# Target in-plane stress for Hf2Au (I4/mmm): a scan over biaxial strain in the (001) plane

We seek the biaxial strain in the (001) plane for which the in-plane stress of Hf2Au (I4/mmm) equals -1.1 GPa within 0.2 GPa. The calculations are done with PBEsol using VASP. The set of possible settings was limited to -1.5, -0.75, +0.75 and +1.5 %.

The starting point is +0.75 %. It gives 1.1 GPa. The value obtained so far is too high. Since more stretching needs more tensile stress, the search moves to -1.5 %. This run gives -2.4 GPa. By a linear estimate, the target lies at roughly -0.66 %. The run is made at -0.75 %, the nearest available setting. It returns -1.1 GPa. The tolerance is met, and the search stops after three runs.

The runs described above are summarised here in the order in which they were performed.

| strain (%) | in-plane stress (GPa) |
|---|---|
| 0.75 | 1.1 |
| -1.5 | -2.4 |
| -0.75 | -1.1 |